### Finding the number of layers that gives ZnCd3Se4 (I-42m) the right minimum direct gap

The aim here is to find the number of layers at which the minimum direct gap of ZnCd3Se4 (I-42m) reaches 2.4 eV, within 0.1 eV. Calculations with GLLB-SC in GPAW 26.7.0 provide the answer. The structures themselves were not optimized in this step but had already been relaxed with PBE+D3(BJ). Because runs can only be performed at 1, 2, 3 and 5 layers, the question comes down to choosing among these settings.

Starting at 5 layers, the calculation returns 1.7 eV.

The search began at the edge of the range, where the result turned out too low. That narrowed the options to settings on one side only, and the following run, with 3 layers, gives 2.0 eV.

That moved in the right direction without quite getting there, and a run further on at 1 layer gives 3.4 eV.

As the target sits between the results at 1 layer and 3 layers, the setting 2 layers in between is tried next. The result is 2.5 eV.

This result is close enough to the target of 2.4 eV, and the search stops.